**Finding the biaxial strain in the (0001) plane at which Sc4AlN5 (R-3m) reaches a given strain normal to the plane**

Consider Sc4AlN5 (R-3m). Calculations with PET-OMAD-S in UPET are used to find the biaxial strain in the (0001) plane at which its strain normal to the plane equals -0.949 %, to within 0.100 %. The setting cannot be varied freely here, because results can be obtained at -2.4, -1.2, +1.2 and +2.4 % and at no other values.

We begin at -2.4 % and obtain 1.097 %.

So far the value is too high. Since a crystal that is stretched in a plane usually gets thinner across it, the next setting should lie on the side that corrects this, and we therefore try -1.2 %, which gives 0.543 %.

A linear estimate from the last two points puts the target at roughly +2.0 %, so the next run is at +2.4 %, the nearest setting we can use. It yields -0.944 %.

The result is within the tolerance of the target, so we stop here, having made three runs.